Here we search for the biaxial strain in its plane that brings the mean nearest-neighbour distance of VPtSn2S8 (single layer) to 2.379 Å, to within 0.001 Å. Each trial is a calculation with LDA in VASP. Only -1.6, -0.8, 0, +0.8 and +1.6 % are available as settings for the runs, and any answer must be chosen from among them.

The first run is made at 0 % and gives a value of 2.371 Å.

With a value that is too low, we can use what physics tells us to pick the next setting. In this case stretching a crystal usually moves its atoms apart, which points toward +1.6 %, and that setting gives 2.379 Å.

That is close enough to 2.379 Å, so the answer is +1.6 %, where the value is 2.379 Å. Altogether we needed two runs.